Sought: a crystal among 12 films with (11-20) faces with a maximum atomic spin moment of 3.682 μB, to within 0.200 μB. Calculations use PBEsol in VASP, one candidate after another.

Earlier calculations give the mean nearest-neighbour distance of each candidate, as listed below.

```
candidate,crystal structure,film,mean nearest-neighbour distance (Å)
CoRh(11-20),R-3m,6.5 Å,2.4589
CoCu(11-20),WC type,12.3 Å,2.3886
MnAlPt(11-20),P6_3/mmc,4.3 Å,2.5725
CoAg(11-20),R-3m,8.0 Å,2.4681
Ni3Cu2Ag(11-20),–,"7 Å, Ag at the surface",2.4128
Co3Ag2Pd(11-20),–,"8 Å, Pd at the surface",2.4410
NiCu(11-20),R-3m,6.2 Å,2.3943
CoPtO2(11-20),R-3m,7.0 Å,1.8856
MnSb(11-20),NiAs type,6.0 Å,2.6573
NaGdSeS(11-20),R3m,6.1 Å,2.7254
FeTe(11-20),NiAs type,8.0 Å,2.5011
RbSmS2(11-20),R-3m,6.2 Å,2.8346
```

Earlier results for films with (11-20) faces link mean nearest-neighbour distance and maximum atomic spin moment: where the mean nearest-neighbour distance is larger, the maximum atomic spin moment is mostly larger. This rule guides the search. Ni3Cu2Ag(11-20) comes first. Its maximum atomic spin moment is 0.493 μB. The result is too low. Next is RbSmS2(11-20), whose mean nearest-neighbour distance is larger at 2.8346 Å, and it gives 5.260 μB. Linear estimate from the last two results: a mean nearest-neighbour distance of about 2.6950 Å. The closest remaining candidate is NaGdSeS(11-20), at 2.7254 Å, giving 6.769 μB. Against expectation, the value for NaGdSeS(11-20) moves off target. Other factors besides mean nearest-neighbour distance play a part, and the search goes on. Since the value is too high, CoRh(11-20) follows, with its smaller mean nearest-neighbour distance of 2.4589 Å. The result is 1.923 μB. A straight line through the last two results puts the target at a mean nearest-neighbour distance of about 2.5556 Å. Of those left, MnAlPt(11-20) comes nearest (2.5725 Å), and it gives 3.563 μB. It is therefore the crystal that was sought, and no further candidates need checking.